Band gap of Li2CuW2O8 (P-1) as a function of strain along [100] under uniaxial stress

For Li2CuW2O8 (P-1), the strain along [100] under uniaxial stress is varied until the band gap is within 0.01 eV of 0.47 eV. All runs use revPBE in SIESTA 5.4.2. Crystal structures were relaxed with PBE before these calculations. The permitted settings are -3, -1.5, 0, +1.5 and +3 %. No other values can be requested.

The search starts at -1.5 %, which gives 0.39 eV.

The value is below the target, and the direction of change is not yet known. A second run at +1.5 % gives 0.47 eV.

The result matches 0.47 eV within the tolerance. The search ends after two runs.